Finding the share of Nb replaced by Sc that gives Nb2WMo (P2/m) a chosen lattice parameter a

Using PBE in Quantum ESPRESSO, we determine the share of Nb replaced by Sc at which Nb2WMo (P2/m) attains a lattice parameter a of 2.825 Å, to within 0.005 Å. We compute this quantity only at 0, 6.25, 12.5 and 25 %.

The first run, at 12.5 %, gives 2.810 Å. The value falls short of the target. Since one run does not reveal the direction, we calculate a second point at 0 % and obtain 2.802 Å. This moves away from the target. Turning to the other side, we run at 25 % and obtain 2.836 Å. The search ends without a match. Setting 25 % gives the closest result, 2.836 Å, while the target of 2.825 Å falls between the values for 12.5 % and 25 %. Interpolating linearly, we estimate that the target corresponds to about 19.7 %.